### Screening of crystals that contain hafnium by elastic constant C13

The question addressed was which of 8 crystals that contain hafnium would have an elastic constant C13 of 253.0 GPa with a tolerance of 5.0 GPa. Calculations with MACE-MPA-0 in MACE were performed on one candidate at a time. The table below gives the volume per atom of every candidate, as known from previous calculations.

```
candidate           volume per atom (Å³)
HfTa3C2 (P6_3/mmc)                 14.26
KLaHf2O6 (P4/mmm)                  14.02
LuY3Zr4Hf8 (P-6m2)                 24.53
HfTaO4 (R-3m)                      10.63
HfWSnC (R3m)                       15.98
HfSi4C5 (I-4)                      11.60
HfMo3N4 (P4/mmm)                   10.97
Zr4HfCN4 (R-3m)                    12.28
```

For crystals that contain hafnium, previous results indicated that the volume per atom and the elastic constant C13 mostly moved in opposite directions, those with a larger volume per atom having a lower elastic constant C13. This informed the selection.

KLaHf2O6 was calculated first, and its elastic constant C13 was found to be 105.3 GPa.

To raise the result, a candidate with a smaller volume per atom was selected, namely HfTaO4 (10.63 Å³). It gave 254.5 GPa.

This result identified the crystal that had been sought, after two runs.